The mean nearest-neighbour distance of NiO2 (CdI2 type) depends on the strain along [1-100] under uniaxial stress. We look for the strain along [1-100] under uniaxial stress at which it equals 1.8500 Å, within 0.0006 Å. All runs use r2SCAN+rVV10 in VASP. The allowed settings are -1.6, -0.8, 0, +0.8 and +1.6 %, and no others.

The first run is at +0.8 %. It gives 1.8616 Å.

The value so far is too high. We know that stretching a crystal usually moves its atoms apart. This tells us which side to search. The next setting is −0.8 %, and it gives 1.8552 Å.

From the last two points, a straight line predicts the target at roughly −2.10 %. We choose −1.6 %, which is closest. The result is 1.8498 Å.

The result agrees with the target 1.8500 Å within the tolerance. We stop after three runs.